# A search of crystals that contain scandium for a specified maximum zone-centre phonon frequency without LO shift

Among 11 crystals that contain scandium, we look for a maximum zone-centre phonon frequency without LO shift of 243.51 cm⁻¹, within 20.00 cm⁻¹, by computing one candidate at a time with PET-OMat-S in UPET. For each candidate, the bulk modulus is known from earlier calculations, as the following table shows.

```
candidate            bulk modulus (GPa)
CaScGa8 (C2/m)                    56.55
ScAl2BiO6 (R3)                   159.16
ScRe5Sn2C2 (I4/mmm)              229.41
YSc2AlN4 (Cm)                    167.42
Sc3Al2InN6 (C2)                  200.86
Y3Sc2Al2N7 (R3m)                 178.14
ScAl2Ga3N6 (Cm)                  166.99
ScAlGa2N4 (P-42m)                159.74
Sc3AlN4 (Pmmm)                   205.27
ScVSi4 (F222)                    120.88
ScZn2 (I4_1/amd)                  70.55
```

Among crystals that contain scandium, earlier results indicate that the bulk modulus and the maximum zone-centre phonon frequency without LO shift mostly rise together, with a higher bulk modulus pointing to a higher maximum zone-centre phonon frequency without LO shift. This guides the search.

1. The first candidate is ScAl2BiO6, whose maximum zone-centre phonon frequency without LO shift comes out at 696.19 cm⁻¹.
2. The value exceeds the target. We therefore choose ScZn2, whose bulk modulus is lower at 70.55 GPa, and obtain 254.71 cm⁻¹.

The value matches the target of 243.51 cm⁻¹ within the tolerance, so this crystal ends the search after two runs.